We want to find the pressure at which the lattice parameter c of MgCdC12 (P6/mmm) reaches 9.278 Å, within 0.080 Å. To answer this, we run calculations with PET-MAD-S 1.6 in UPET 0.3.1. We can only run the calculations at 0, 5, 10, 15 and 20 GPa.

The search starts at 0 GPa, where the result is 10.297 Å. The current value is too high, and pressure usually shortens the lattice parameters. The next setting is therefore 10 GPa. It returns 9.230 Å.

The result falls within the tolerance, so no further run is needed. Interpolation between the runs places the exact value of 9.278 Å at about 9.55 GPa.